The task is to find the pressure at which the mean nearest-neighbour distance of CsGaO2 (Fd-3m) reaches 2.1950 Å, within 0.0050 Å. Calculations with PBEsol in ABINIT answer it. The search is limited to 0, 5, 10 and 15 GPa. Runs cannot be made at any other setting.

At 0 GPa, the first calculation gives 2.2337 Å. So far the result is too high. Since pressure usually brings the atoms closer together, the search moves to 5 GPa. That run gives 2.1958 Å. That is close enough to 2.1950 Å. No further runs are needed.